Tuning the strain normal to the plane of Ge3N4 (P6_3/m) by adjusting the biaxial strain in the (0001) plane

The target is a strain normal to the plane of -0.51 % for Ge3N4 (P6_3/m), to within 0.06 %. Runs with PET-MAD-S 1.6 in UPET at different values of the biaxial strain in the (0001) plane are used to locate it. The available settings for this search are -1.5, -0.75, +0.75 and +1.5 %, so the answer has to be taken from these alone.

A first calculation at +1.5 % gives a value of -0.64 %.

With the value too low, the choice of the next setting follows from the fact that a crystal that is stretched in a plane usually gets thinner across it. Accordingly, +0.75 % is tried next, and it yields -0.33 %.

Between +0.75 % and +1.5 % the result passes the target of -0.51 %, but neither of these neighbouring settings lands within the tolerance. The best available result is -0.64 %, from +1.5 %. Linear interpolation places the target at roughly +1.19 %.